## Finding the biaxial strain in the (100) plane that gives Ga3InN4 (Cm) its wanted density

This search asks at which biaxial strain in the (100) plane Ga3InN4 (Cm) reaches a density of 6.124 g/cm³, within 0.030 g/cm³. ABINIT with PBEsol supplies the values. The available runs use -3, -1.5, 0, +1.5 and +3 %, and nothing lies in between.

At −1.5 %, the first calculation yields 6.516 g/cm³. The current result is too high. Since stretching a crystal usually lowers its density, the next run moves to +1.5 %, which gives 6.243 g/cm³. A linear estimate gives about +2.8 %. Since +3 % is the nearest available setting, we run it and get 6.115 g/cm³. With 6.115 g/cm³ at +3 %, the result lies close enough to 6.124 g/cm³, and the search ends after three runs.

The following table collects all the runs from this section in the order of calculation.

\begin{tabular}{lr}
\hline
strain (\%) & density (g/cm³) \\
\hline
-1.5 & 6.516 \\
1.5 & 6.243 \\
3 & 6.115 \\
\hline
\end{tabular}